Calculations with PBEsol in FLEUR show at which biaxial strain in the (0001) plane the Fermi velocity of Ti (P6/mmm) comes to 2.44 ×10⁵ m/s, within 0.01 ×10⁵ m/s. The available settings are -1.5, -1, -0.5 and 0 %. No others can be used.

The first run, at -0.5 %, gives 2.42 ×10⁵ m/s. The value is too low. A single run gives no direction, so we try -1.5 %. The result is 2.55 ×10⁵ m/s. The runs at -1.5 % and -0.5 % bracket the target. So we try -1 %, which lies between them. The result is 2.48 ×10⁵ m/s. Two neighbouring settings, -1 % and -0.5 %, bracket the target of 2.44 ×10⁵ m/s. Their results both fall outside the tolerance. No other settings lie between them. The best is -0.5 %, with 2.42 ×10⁵ m/s. Interpolating in a straight line gives about -0.67 %.